## Finding a chosen effective hole mass among crystals that contain germanium

Among 8 crystals that contain germanium, one is wanted with an effective hole mass of 1.597 mₑ, give or take 0.090 mₑ. The effective hole mass comes from LAK calculations in VASP, run for one candidate at a time. All calculations start from structures that had already been relaxed with r2SCAN. The table below lists the band gap of each candidate, taken from earlier calculations.

```
candidate  structure  band gap (eV)
HfSi2GeO8         Pm          2.845
TiSi2GeO8         Pm          1.986
Si5Ge6Sn          Cm          0.774
CdGe2SnO7         C2          2.825
Si4Ge5Sn          Cm          0.800
ZrSi2GeO8         Pm          2.232
Si3GeO8           C2          5.532
MnGeO3           R-3          2.312
```

Among crystals that contain germanium, a larger band gap has mostly gone with a larger effective hole mass in earlier results. That is a useful guide for picking the next candidate. The first candidate is Si5Ge6Sn, and its effective hole mass comes out as 0.171 mₑ. That is below the target. Next comes HfSi2GeO8, with a larger band gap of 2.845 eV, and it gives 1.629 mₑ. That is close enough to 1.597 mₑ, which makes this the crystal the search was after.